The task is to find the strain along [001] under uniaxial stress at which the volume per atom of Sr2In2O5 (Ima2) reaches 15.86 Å³, within 0.01 Å³. Calculations with PBE in GPAW answer this. Calculations are available only at -3, -2, -1 and 0 %.

Run 1 is at 0 % and gives 16.07 Å³. A result that is too high calls for a change of setting. The change is chosen because stretching a crystal usually gives it more volume. -1 % is taken next. It yields 16.00 Å³.

A linear estimate gives about -3.0 %. The run is made at -3 %, as close as the settings allow. The result is 15.86 Å³. The target of 15.86 Å³ is reached within the tolerance. The search ends after three runs.